Among 12 crystals that contain potassium, I looked for a linear thermal expansion coefficient at 300 K of 48.33 ×10⁻⁶/K to within 1.00 ×10⁻⁶/K, calculating one candidate at a time with PET-OMAD-S in UPET 0.3.1. Before choosing, it helps to look at the shear modulus of the candidates, which earlier calculations have already supplied. The table below gathers them.

| candidate | shear modulus (GPa) |
|---|---|
| CsK2La3S6 (C2/m) | 18.9 |
| K3Bi (P6_3/mmc) | 6.2 |
| KF (rock salt) | 17.9 |
| K4Br3Cl (Pm-3m) | 8.3 |
| RbKMg2F6 (Fm-3m) | 45.3 |
| K3Sb (P6_3/mmc) | 6.5 |
| K7NaSe4 (P-43m) | 7.6 |
| Rb3KI4 (Pm-3m) | 4.9 |
| K8Te3Se (Pm-3m) | 7.3 |
| KBiS2 (R-3m) | 24.4 |
| K2PdBr4 (P4/mmm) | 6.9 |
| K3NaMg4Sb4 (I4mm) | 14.0 |

Earlier results offer a useful hint for crystals that contain potassium. Those with a higher shear modulus mostly have a smaller linear thermal expansion coefficient at 300 K, so I chose with that in mind.

1. The first candidate is K3Sb, and its linear thermal expansion coefficient at 300 K comes out as 42.88 ×10⁻⁶/K.
2. That is too low, so next comes a crystal with a lower shear modulus: Rb3KI4, with 4.9 GPa. It gives 48.88 ×10⁻⁶/K.

That meets the target of 48.33 ×10⁻⁶/K, so this crystal is the one.